Among 13 films with (001) faces that contain fluorine, I searched for one with an ionisation energy of 5.7 eV, within 0.2 eV. The calculations used PBEsol in Quantum ESPRESSO, one candidate per run.

From earlier calculations we have the band gap for each candidate:

```
candidate,crystal structure,film,band gap (eV)
Li2TiF6(001),P4_2/mnm,17.8 Å,4.71
Sr10Br2N5F3(001),–,"13 Å, Br at the surface",1.11
Li2PtF6(001),P4_2/mnm,13.7 Å,2.30
K2MnF4(001),I4/mmm,19.7 Å,0.98
NaF(001),rock salt,11.6 Å,5.73
Li4NF(001),I4_1/a,4.9 Å,0.83
Cs3HF2(001),Immm,6.4 Å,2.81
RbLiF2(001),C2/c,3.9 Å,5.10
ZrNF(001),P2_1/c,5.3 Å,1.42
CsReN2F2(001),C2/c,12.2 Å,1.62
KF(001),rock salt,5.3 Å,5.17
Sr10H2N5F3(001),–,"13 Å, H at the surface",1.32
MnF2(001),rutile,9.9 Å,1.37
```

Among films with (001) faces that contain fluorine, a larger band gap mostly goes with a higher ionisation energy. That is what earlier results show. It guided my choice here.

I started with Sr10H2N5F3(001), which gives 2.6 eV. Too low, so I picked Li2TiF6(001), whose band gap is larger at 4.71 eV. Its result is 8.3 eV. From the last two runs, a linear estimate gives a band gap of roughly 3.16 eV. Cs3HF2(001) has 2.81 eV, the nearest of those left. The result is 3.6 eV. I stopped the search after three runs without a match. We were aiming for 5.7 eV. The results and the search rule put the wanted band gap between 2.81 eV and 4.71 eV. No candidate left untried has a band gap in that window. The closest was Cs3HF2(001), with 3.6 eV.